**BeO (wurtzite): finding the pressure that gives a chosen lattice parameter c**

The task is to find the pressure that gives BeO (wurtzite) a lattice parameter c of 4.363 Å, to within 0.006 Å. The lattice parameter c is calculated with PBEsol in Quantum ESPRESSO 7.5. The available runs are limited to 0, 5, 10 and 20 GPa.

A first calculation at 0 GPa gives 4.376 Å. The current value is too high. Since pressure usually shortens the lattice parameters, the setting should move accordingly. The next run uses 5 GPa. Its value is 4.344 Å. The search therefore finds no suitable setting. The target of 4.363 Å lies between the results of the adjacent settings 0 GPa and 5 GPa. Both lie outside the tolerance. The closer one is 0 GPa, which yields 4.376 Å. Interpolating linearly between the two gives about 2.0 GPa.